We look for the biaxial strain in the (001) plane at which NbMoSi2Ge2 (Pm) has a density of 6.89 g/cm³, within 0.02 g/cm³, and run PET-OMat-S calculations in UPET to find it. A run is possible at -1.5, -0.75, 0, +0.75 and +1.5 %, and at no setting in between or beyond.

The search begins at -1.5 %, which gives 6.98 g/cm³. The current value is too high, and stretching a crystal usually lowers its density. The search therefore continues with -0.75 %, where it finds 6.90 g/cm³. This value falls within the tolerance of the target, so the search ends here after two runs.